# The minimum direct gap of AlAs (zinc blende) as a function of the biaxial strain in the (001) plane

Calculations with LDA in SIESTA 5.4.2 are used to find a biaxial strain in the (001) plane for AlAs (zinc blende). At that setting, the minimum direct gap should equal 2.287 eV within 0.010 eV. The choice of setting is limited. A run can be made at -4.5, -3, -1.5 and 0 % only.

The first run, at 0 %, gives 2.099 eV. The value from the first run is too low. That run used the outermost setting, so nothing lies further in that direction. We therefore turn to -1.5 %, and obtain 2.179 eV. A straight line through the two latest results suggests about -3.5 %. Since -3 % is the nearest setting, we run there. It gives 2.244 eV. A straight line through the last two runs reaches the target at about -4.0 %. The nearest available setting is -4.5 %. It gives 2.290 eV. This lies within the tolerance of the target, so the search ends.